Target density in crystals that contain scandium

The question is which of 14 crystals that contain scandium reaches a density of 10.6 g/cm³, with a tolerance of 0.3 g/cm³. Candidates are calculated individually with PBE in GPAW.

Each candidate's mean atomic mass is known beforehand and is given in the table below.

\begin{tabular}{lrr}
\hline
candidate & structure & mean atomic mass (u) \\
\hline
Sc3InN & Pm-3m & 52.7 \\
MgSc2Se4 & spinel & 61.4 \\
MgSc3Ag4 & Im-3m & 73.8 \\
ScTaFe4 & P6\_3mc & 74.9 \\
Sc4AlGeC2 & P-6m2 & 37.9 \\
ScGeSbTe4 & I-4m2 & 107.1 \\
ScPb2BiO6 & Amm2 & 76.4 \\
ScBN2 & C2/m & 20.9 \\
Na3ScCl6 & P2\_1/c & 32.7 \\
ScPb2BiO6 & Fm-3m & 76.4 \\
Mg3Sc & Cu3Au type & 29.5 \\
KScTi2O6 & I-42m & 27.6 \\
NaScHf2O6 & I-42m & 52.1 \\
ScHfRu2 & P4/mmm & 106.4 \\
\hline
\end{tabular}

The choice is guided by earlier results for crystals that contain scandium: a higher density is mostly found where the mean atomic mass is higher.

KScTi2O6 is calculated first and gives 4.1 g/cm³. The value falls short of the target, so the search moves to a higher mean atomic mass. ScHfRu2, at 106.4 u, gives 10.5 g/cm³. This crystal meets the target, which ends the search.